# Search over biaxial strain in the (100) plane for a target volume per atom of W3Mo (P2/m)

Runs with EAM in LAMMPS were carried out on W3Mo (P2/m) to find the biaxial strain in the (100) plane that gives a volume per atom of 15.729 Å³, within 0.020 Å³. The choice of setting is confined to -2.4, -1.6, -0.8 and 0 %, as runs cannot be performed anywhere else.

A first run was made at -2.4 %, giving 15.446 Å³. With the value so far being too low, the search is moved towards -0.8 %, because stretching a crystal usually gives it more volume. This run gives 15.723 Å³. The tolerance is met, so the search is ended here.